# A search over crystals that contain selenium for a given minimum direct gap

We want to find, among 17 crystals that contain selenium, one with a minimum direct gap of 0.37 eV, give or take 0.06 eV. I calculate the minimum direct gap with PBE in SIESTA for one candidate after the other. The crystal structures were relaxed beforehand with a different method, PBEsol.

The table below gives the known mean atomic mass of each candidate.

| candidate | mean atomic mass (u) |
|---|---|
| Cd5Te4Se (R3m) | 115.1 |
| MgCdCu4Si2Se8 (Pm) | 67.4 |
| Cd5SeS4 (Imm2) | 76.9 |
| ZnPbSe2 (R3m) | 107.6 |
| Mg5TeSe2S2 (I4mm) | 47.1 |
| HfSe2 (P2_1/c) | 112.1 |
| Mg4Ta2Se9 (P-3c1) | 78.0 |
| Li3AgSe2 (Cmme) | 47.8 |
| Cd6SeS5 (P3m1) | 76.1 |
| Rb2SeI3Cl3 (R3m) | 81.9 |
| Pb6SeS5 (C2/m) | 123.5 |
| Cd8Se7S (Pm) | 92.8 |
| Ta3NbSe16I2 (F222) | 97.9 |
| Mg4TeSe3 (Cm) | 57.7 |
| Ba2Bi2Se3O2 (C2/m) | 106.8 |
| Hg2Pb2TeSe3 (Pm) | 147.5 |
| LiLaW2Se8 (I-4) | 95.4 |

Earlier results for crystals that contain selenium show that those with a higher mean atomic mass mostly have a smaller minimum direct gap, so I used that to guide the choice. The first candidate was Cd5SeS4, with a minimum direct gap of 1.12 eV. The result lies above the target. The next candidate was Cd5Te4Se, with a higher mean atomic mass of 115.1 u, and it gave 0.59 eV. From the two latest results, a straight line suggests a mean atomic mass of roughly 131.0 u. Among the remaining candidates, Pb6SeS5 is closest with 123.5 u. Its result was 0.35 eV. Since that is close enough to 0.37 eV, this crystal is the one the search was meant to find, and the search ends after three runs.